# Finding the biaxial strain in the (001) plane at which ScAlN2 (P4/mmm) reaches a target volume per atom

At which biaxial strain in the (001) plane the volume per atom of ScAlN2 (P4/mmm) comes to 10.119 Å³, within 0.020 Å³, is settled here by calculations with WC in Quantum ESPRESSO. Within this work, runs are possible at 0, +1.2, +2.4 and +3.6 % and at no other settings.

A first run is made at +3.6 % and gives 10.463 Å³.

It is known that stretching a crystal usually gives it more volume. With the present value too high, the next run therefore uses +1.2 %, which yields 10.129 Å³. Since this result is close enough to the target of 10.119 Å³, the search ends.